# Ti (P6/mmm): volume per atom against biaxial strain in the (11-20) plane

The volume per atom of Ti (P6/mmm) should come to 16.458 Å³, within 0.030 Å³. Runs with PBEsol in VASP 6.6.1 search for the biaxial strain in the (11-20) plane that gives it. Calculations can be done at -1.6, -0.8, 0, +0.8 and +1.6 % and at no other settings.

The search starts at +0.8 %, which gives 16.623 Å³. The value so far is too high. Since stretching a crystal usually gives it more volume, the next run uses 0 %, which gives 16.455 Å³. This is within tolerance of the target, so the search ends. By interpolation between runs, the value 16.458 Å³ falls at about +0.014 %.